### Strain along [001] under uniaxial stress needed to reach a target transverse strain in AlAs (zinc blende)

We look for the strain along [001] under uniaxial stress at which the transverse strain of AlAs (zinc blende) equals 0.19 %, allowing a tolerance of 0.04 %. The answer comes from calculations with GFN1-xTB in tblite. Calculations are available only at the following settings: -1, -0.5, +0.5 and +1 %.

The first run, at +1 %, gives −0.37 %.
The value so far is too low. Since a crystal that is stretched in one direction usually shrinks across it, the next setting to try is +0.5 %, which gives −0.19 %.
From the last two runs, a linear estimate places the target at roughly −0.56 %. The next run is at −0.5 %, the closest available setting, and yields 0.20 %.
This is within the tolerance, so the search ends here.

For reference, the runs described in this section are listed below in the order they were performed.

```json
[
  {"strain (%)": 1, "transverse strain (%)": -0.37},
  {"strain (%)": 0.5, "transverse strain (%)": -0.19},
  {"strain (%)": -0.5, "transverse strain (%)": 0.20}
]
```